# BaCu (P6_3/mmc): the biaxial strain in the (11-20) plane required for a prescribed density

We sought the biaxial strain in the (11-20) plane at which the density of BaCu (P6_3/mmc) reaches 4.536 g/cm³, within 0.010 g/cm³, using PBE calculations in CP2K 2026.2. Runs can be carried out only at 0, +1.2, +2.4 and +3.6 %, with no intermediate settings.

A first calculation at +3.6 % gives a value of 4.298 g/cm³.

With the current value too low, the choice of the next setting follows from the fact that stretching a crystal usually lowers its density. Accordingly, +1.2 % is calculated next and yields 4.461 g/cm³.

According to a linear estimate from the last two runs, the target is reached at about +0.1 %. At 0 %, the closest available setting, we find 4.541 g/cm³.

This value is within the tolerance, so the search ends after three runs.